## Progress on finding a wanted ionisation energy among films that contain yttrium

We calculate the ionisation energy of 11 films that contain yttrium one by one with r2SCAN in VASP 6.6.1 until one reaches 3.115 eV within 0.090 eV. We relax the crystal structures with PBEsol before these calculations. Earlier calculations provide the band gap of each candidate, listed below.

| candidate | crystal structure | film | band gap (eV) |
|---|---|---|---|
| Y2ScAlO6(11-20) | P-6m2 | 7.0 Å | 3.7 |
| La2YCu3O6(110) | C2/m | 7.2 Å | 2.7 |
| Y2Al5In3N10(11-20) | – | 8 Å, Y at the surface | 1.8 |
| Y3Al3S2O7(11-20) | – | 8 Å, S at the surface | 3.6 |
| Y2Sc3N5(110) | I4/mmm | 4.7 Å | 0.9 |
| La3YO6(010) | Cm | 3.9 Å | 3.3 |
| YAlN2(11-20) | P3m1 | 6.9 Å | 2.0 |
| YAl2InN4(010) | – | 12 Å, Y at the surface | 1.2 |
| Y2Si3N4O3(100) | P-42_1m | 3.8 Å | 3.1 |
| YScInN3(001) | – | 10 Å, Y at the surface | 0.8 |
| NaYSO(11-20) | P3m1 | 8.5 Å | 3.3 |

Earlier results for films that contain yttrium show that those with a larger band gap mostly have a higher ionisation energy, and this guides the choice. The search begins with YScInN3(001). Its ionisation energy is 2.860 eV. The last value lies below the target, so the next candidate needs a larger band gap. We choose Y2Sc3N5(110) (0.9 eV), which gives 3.086 eV. With this result the crystal matches 3.115 eV, and the search stops after two runs.